Solving for the strain along [001] under uniaxial stress at which W5Mo3N8 (C2/m) reaches a target uniaxial stress

The target is a uniaxial stress of 9.216 GPa for W5Mo3N8 (C2/m), within 2.000 GPa. The setting to vary is the strain along [001] under uniaxial stress. Each run uses TPSS in VASP 6.6.1. The search is limited to the settings -2.4, -1.2, +1.2 and +2.4 %.

The search begins at −2.4 %. This gives −16.554 GPa.

The value so far is too low. We know that more stretching needs more tensile stress. The next setting is therefore −1.2 %. It gives −8.330 GPa.

From the last two runs, a straight line gives about +1.4 %. We take +1.2 %, the nearest setting. It returns 8.628 GPa.

This is close enough. The search is complete after three runs.